### Which of the crystals that contain vanadium comes closest to the wanted maximum zone-centre phonon frequency without LO shift

Which of 11 crystals that contain vanadium has a maximum zone-centre phonon frequency without LO shift of 249.1 cm⁻¹, within 10.0 cm⁻¹? To find out, we calculate the maximum zone-centre phonon frequency without LO shift for one candidate after another with SevenNet-0 in SevenNet. The table below collects the volume per atom for every candidate, taken from earlier calculations.

| candidate | volume per atom (Å³) |
|---|---|
| ZrHfVN3 (P3m1) | 10.79 |
| VCo2NiSi2 (Pmc2_1) | 11.65 |
| TaVSi2Ge2 (C2) | 14.87 |
| VWN2 (P-3m1) | 9.51 |
| VFeNi6 (Cmmm) | 11.05 |
| TiVO4 (P-42_1m) | 10.62 |
| VAlBi (P3_112) | 19.28 |
| Zr2Ti2VN5 (R-3m) | 10.63 |
| ZrVN2 (P4/mmm) | 10.82 |
| Hf2VRu3Si3 (Amm2) | 15.08 |
| V3W (Fm-3m) | 14.14 |

For crystals that contain vanadium, earlier results suggest that the volume per atom and the maximum zone-centre phonon frequency without LO shift mostly move in opposite directions, so those with a larger volume per atom tend to have a lower maximum zone-centre phonon frequency without LO shift. This guides the choice.

1. The search begins with VWN2, at 602.5 cm⁻¹.
2. That is too high, so a crystal with a larger volume per atom is next: TaVSi2Ge2, whose volume per atom is 14.87 Å³. It gives 321.7 cm⁻¹.
3. Because the result is too high, we choose Hf2VRu3Si3 next, whose volume per atom of 15.08 Å³ is larger. Its value is 429.7 cm⁻¹.
4. The result for Hf2VRu3Si3 moved away from the target, against the rule of thumb, so the volume per atom is clearly not all that counts. The search continues. Because the result is too high, we choose VAlBi next, whose volume per atom of 19.28 Å³ is larger. Its value is 243.6 cm⁻¹.

Since the result agrees with the target value, 249.1 cm⁻¹, within the tolerance, this is the crystal we wanted.